Solution sheet: Debye temperature of crystals that contain silicon

Task: among 11 crystals that contain silicon, find one with a Debye temperature of 432.5 K, within 10.0 K. Each candidate is calculated in turn with SevenNet-0 in SevenNet 0.13.0. The table below gives the volume per atom for each candidate. The values come from earlier calculations.

```
candidate	structure	volume per atom (Å³)
ZrCoRuSi2	I-4m2	14.69
Si2Sn2Pb	R3m	30.72
ZrHfSiGeO8	Pmmm	11.12
Si3Ge	P-4m2	21.12
Si2GeSn3S12	P1	25.76
Pt3IrSi3Ge	Pm	15.57
SiPbB2O6	R-3	10.73
Zr2TaWSi4	Pm	16.21
Co8Si3Ge5	R3	11.85
Si9C	I-4	18.05
Y2SiGeO7	Cm	14.00
```

Earlier results for crystals that contain silicon help here. In these, the Debye temperature is mostly lower when the volume per atom is larger.

We begin with Si9C and get 510.1 K. That is too high. So a crystal with a larger volume per atom is next: Si3Ge, with 21.12 Å³. It gives 436.0 K. This crystal matches the target. The search ends.